## Setting the strain normal to the plane of TaIrGe (half-Heusler) through the choice of biaxial strain in the (110) plane

At which biaxial strain in the (110) plane does the strain normal to the plane of TaIrGe (half-Heusler) reach 1.69 %, within 0.20 %? PBEsol calculations in VASP answer this. Calculations are limited to the settings -2, -1, +1 and +2 %.

Starting point: -1 %, giving 0.92 %.

The current result is too low. Because a crystal that is stretched in a plane usually gets thinner across it, the step goes to -2 %. It gives 1.82 %. The result is close enough to 1.69 %, and the search ends here.